**Picking a crystal from the crystals that contain zinc by its volume per atom**

I am searching 11 crystals that contain zinc for a volume per atom of 23.496 Å³, within 0.600 Å³, calculating one candidate at a time with PBEsol in VASP. The table below gives the mean atomic mass of each candidate, which I already had.

```
candidate    structure  mean atomic mass (u)
ZnCu2GeTe4         I-4                  96.9
MgZn2HgO4           Cm                  52.5
MgZn2CuO4           Cm                  35.3
Mg2Zn3O5           R3m                  32.5
Mg3Zn3Ga4N8         C2                  36.7
NaScZn4As4        P2/m                  62.9
ZnCuO2           P-4m2                  40.2
ErYZnCd          F-43m                 108.5
ZnHg2PbTe4        Pmm2                 148.0
ZnCoTe2          P-3m1                  94.9
ZnSnS2            Pmmm                  62.1
```

Among crystals that contain zinc, a higher mean atomic mass has mostly gone with a larger volume per atom in earlier results, so I let that guide the choice.

1. Candidate 1 is MgZn2HgO4. Result: 13.094 Å³.
2. Too low. I moved to ErYZnCd, whose mean atomic mass is higher (108.5 u), and got 23.588 Å³.

Good enough: this crystal meets the target, and it took two runs.